### Finding the biaxial strain in the (001) plane that gives BaSe (rock salt) a set in-plane stress

Goal: an in-plane stress of 0.820 GPa ± 0.200 GPa for BaSe (rock salt), by varying the biaxial strain in the (001) plane. Calculations: PBEsol, ABINIT 10.8.3. Runs can be made at -1.5, -0.75, +0.75 and +1.5 % only.

At -0.75 %: -0.775 GPa. The value is too low. Since more stretching needs more tensile stress, the next setting is +1.5 %, which gives 1.389 GPa. A straight line through the last two runs reaches the target near +0.91 %. The nearest available setting, +0.75 %, gives 0.716 GPa. This matches 0.820 GPa within the tolerance. The search ends after three runs.